We want to know at what biaxial strain in the (001) plane the density of LuCo2 (cubic Laves) comes to 10.996 g/cm³, give or take 0.010 g/cm³. To find out, we run PBE in VASP. You can pick from -1.6, -0.8, 0, +0.8 and +1.6 %, and no other settings are possible for the runs.

Our starting point is 0 %, with a result of 11.056 g/cm³. We know that stretching a crystal usually lowers its density. With the current value too high, that points towards +1.6 %, and the run there gives 10.944 g/cm³.

A straight line through the last two runs reaches the target at about +0.86 %. The nearest setting available is +0.8 %, which gives 11.002 g/cm³. The result lies within the tolerance, which completes the search.

To keep track of what was done, the runs are summarised here in the order they were made.

```
strain (%)  density (g/cm³)
0                    11.056
1.6                  10.944
0.8                  11.002
```